**Finding a target elastic constant C11 within crystals of two elements**

The task is to find, among 11 crystals of two elements, a crystal whose elastic constant C11 is 43.49 GPa, within 10.00 GPa. Each candidate is calculated in turn with MACE-MPA-0 as implemented in MACE 0.3.16.

As a starting point, the table below gives the volume per atom of each candidate, taken from earlier calculations.

```
candidate,volume per atom (Å³)
Fe3Mo (Cu3Au type),11.609
TiMo (CsCl type),15.868
AlP (Pa-3),19.312
MgTe (zinc blende),34.149
MgSe (zinc blende),27.088
FeAg3 (Fm-3m),16.850
HfPd (CsCl type),18.413
V7Ru (Im-3m),13.497
Fe3Sn (Fm-3m),13.657
AlIr (CsCl type),13.632
NaBr (rock salt),27.587
```

In crystals of two elements, as earlier results show, those with a larger volume per atom mostly have a lower elastic constant C11. The search is directed accordingly. The first candidate is FeAg3, with an elastic constant C11 of 89.81 GPa. Since the result is too high, the next candidate should have a larger volume per atom. We choose HfPd, with 18.413 Å³, and obtain 163.11 GPa. Against the expected trend, HfPd moves the result away from the target, which shows that the volume per atom is not all that counts. We continue the search. Since the result is too high, the next candidate should have a larger volume per atom. We choose MgSe, with 27.088 Å³, and obtain 65.10 GPa. The last two results define a straight line that reaches the target at a volume per atom of about 29.001 Å³. The nearest candidate still available is NaBr, with 27.587 Å³, and its result is 37.73 GPa. This crystal matches the target of 43.49 GPa within the tolerance and is the one that was looked for.